**Search over biaxial strain in the (100) plane for a given maximum zone-centre phonon frequency without LO shift of PbTiO3 (P4mm)**

For PbTiO3 (P4mm), the maximum zone-centre phonon frequency without LO shift depends on the biaxial strain in the (100) plane. Runs with PBE in VASP find the biaxial strain in the (100) plane that gives 756.89 cm⁻¹, within 1.00 cm⁻¹. The available settings are -2.4, -1.2, 0, +1.2 and +2.4 %. No other setting can be run.

First run at 0 %. Result: 749.51 cm⁻¹. The result lies below the target. A second run at -2.4 % is needed to find the direction. It gives 737.62 cm⁻¹.

From the last two runs, a straight line puts the target at about +1.5 %. At +1.2 %, the closest setting, the run gives 756.26 cm⁻¹. This is close enough. The search stops.